Using PBEsol in VASP 6.6.1, we look for the pressure that brings the elastic constant C13 of CuAu (P4/mmm) to 177 GPa, allowing a tolerance of 3 GPa. No settings other than 0, 3, 6, 9 and 12 GPa were considered in the runs.

Starting at 0 GPa, the result is 162 GPa. A value that is too low at the very end of the range leaves only one direction open. The search accordingly moves to 6 GPa, where the result is 194 GPa.

From a linear estimate based on the last two runs, the target should lie near 2.8 GPa. A run at the nearest available setting, 3 GPa, gives 178 GPa. With the result now inside the tolerance, the search ends. It required three runs in all.